**A target change in volume per atom among cadmium-doped crystals**

Among 9 cadmium-doped crystals, the search looks for one with a change in volume per atom of 1.463 %, within 0.090 %. Each candidate is calculated separately with r2SCAN in VASP. For each candidate, the distance to the site's neighbours is already known from earlier calculations:

```
candidate    crystal structure                      defect  mean distance to neighbours (Å)
AlIn2Sb2As                P3m1  Cd-doped, cell of 24 atoms                             2.75
GaIn3N4                     Pm  Cd-doped, cell of 32 atoms                             2.27
Ba2AgSb                Heusler  Cd-doped, cell of 32 atoms                             3.68
AlBN2                   Pmc2_1  Cd-doped, cell of 32 atoms                             2.11
NaPd3O4                  Pm-3n  Cd-doped, cell of 32 atoms                             2.43
Ga2In2Sb3As                 Cm  Cd-doped, cell of 32 atoms                             2.76
ScAl2              cubic Laves  Cd-doped, cell of 24 atoms                             2.71
Sc3AlN4                   R-3m  Cd-doped, cell of 32 atoms                             2.29
CuAg                      R-3m  Cd-doped, cell of 32 atoms                             2.84
```

Earlier results for cadmium-doped crystals show that those with a larger distance to the site's neighbours mostly have a smaller change in volume per atom. The search uses this to choose the next candidate.

The search starts with Cd-doped AlIn2Sb2As, which gives 0.710 %. Too low. The next candidate, Cd-doped NaPd3O4, has a smaller distance to the site's neighbours of 2.43 Å and gives 1.464 %. This crystal is the one that was looked for, and the search ends after two runs.